## Selecting, from crystals of space group Fd-3m, a crystal of given density of states near the Fermi level

This section searches 10 crystals of space group Fd-3m for one whose density of states near the Fermi level equals 2.036 states/eV per atom, allowing a deviation of 0.070 states/eV per atom. Each candidate is calculated separately in the unnamed plane-wave code with PBE. Earlier calculations provide the mean nearest-neighbour distance for every candidate. These values are collected below.

| candidate | mean nearest-neighbour distance (Å) |
|---|---|
| Co | 2.4349 |
| Pd | 2.7310 |
| NaAu | 2.9901 |
| Rh | 2.6657 |
| NaIn | 3.2334 |
| Ni | 2.4327 |
| LiAl | 2.7523 |
| NaSb | 3.3234 |
| NaTl | 3.3287 |
| Ir | 2.6965 |

The choice of candidates draws on earlier results for crystals of space group Fd-3m, which indicate that a larger mean nearest-neighbour distance mostly goes together with a lower density of states near the Fermi level.

The search begins with Pd, for which the calculation gives 1.526 states/eV per atom.

The result is below the target, which points to a crystal with a smaller mean nearest-neighbour distance. For Co, with a mean nearest-neighbour distance of 2.4349 Å, the value obtained is 1.123 states/eV per atom.

The result for Co moved away from the target, contrary to the rule of thumb, which shows that the mean nearest-neighbour distance is not the only factor. To raise the result, a candidate with a smaller mean nearest-neighbour distance is selected, namely Ni (2.4327 Å). It yields 2.083 states/eV per atom.

With this result, the crystal sought has been found, the target of 2.036 states/eV per atom having been met after three runs.